You wanted to know which of the 13 crystals that contain lithium has a shear modulus of 12.65 GPa, within 3.00 GPa. Since the shear modulus has to be calculated for one candidate at a time, I ran them one after another with MACE-MPA-0 in MACE. The table below lists the mean nearest-neighbour distance of each candidate, taken from earlier calculations.

\begin{tabular}{lrr}
\hline
candidate & structure & mean nearest-neighbour distance (Å) \\
\hline
NaLiB2O4 & C2 & 1.664 \\
Li4Mg2SiGeO8 & Pm & 1.818 \\
LiScO2 & P-6m2 & 2.065 \\
LiMgP & Pnma & 2.563 \\
Li8Cd4Pd3Sn & Pm-3m & 2.735 \\
CsLi6BiO6 & R-3m & 2.114 \\
Li12Bi3Sb & Pm-3m & 2.876 \\
Li2BiAsO6 & R3 & 1.943 \\
Li8TiSnO8 & Amm2 & 1.934 \\
Li2Se & antifluorite & 2.620 \\
LiPb & CsCl type & 3.096 \\
LiAlO2 & P4/mmm & 1.873 \\
LiCuSi2 & Cmcm & 2.462 \\
\hline
\end{tabular}

Earlier results for crystals that contain lithium show that those with a larger mean nearest-neighbour distance mostly have a lower shear modulus, and I used this to guide the choice.

To begin with I took Li4Mg2SiGeO8, which gave 46.43 GPa. This was too high, which called for a larger mean nearest-neighbour distance. I chose CsLi6BiO6 at 2.114 Å, and the result was 55.00 GPa. CsLi6BiO6 did not behave as the rule of thumb suggested and moved the result away from the target. Evidently the mean nearest-neighbour distance is not the whole story, and I kept going. Since the result was above the target, I moved to Li2Se, with a larger mean nearest-neighbour distance of 2.620 Å, and got 27.06 GPa. A linear estimate from the last two results gives a mean nearest-neighbour distance of roughly 2.881 Å, so I took Li12Bi3Sb, the nearest of those left at 2.876 Å, and got 23.18 GPa. To bring the value down, the next candidate needed a larger mean nearest-neighbour distance, so I took LiPb (3.096 Å), which gave 14.57 GPa. That makes this crystal the one being looked for, and the search stops here.